For GaInO3 (R3c), where does the band gap hit 1.712 eV, to within 0.010 eV, as we vary the biaxial strain in the (11-20) plane? We find out with LDA in FLEUR. The starting point is a set of structures relaxed with r2SCAN, a different method from the one behind these results. Keep in mind, though, that runs are possible at -1.6, -0.8, 0, +0.8 and +1.6 % and nowhere in between.

Beginning at 0 %, the result is 1.662 eV. The value falls short, and with only one point we don't know which way to go. A second run at +1.6 % gives 1.516 eV. The linear estimate from the last two runs is about -0.55 %. We take -0.8 %, as close as we can get, which gives 1.718 eV. That is close enough, and with three runs made the search is finished.

Below, the runs we just went through are gathered into a single table, kept in the order they were done.

| strain (%) | band gap (eV) |
|---|---|
| 0 | 1.662 |
| 1.6 | 1.516 |
| -0.8 | 1.718 |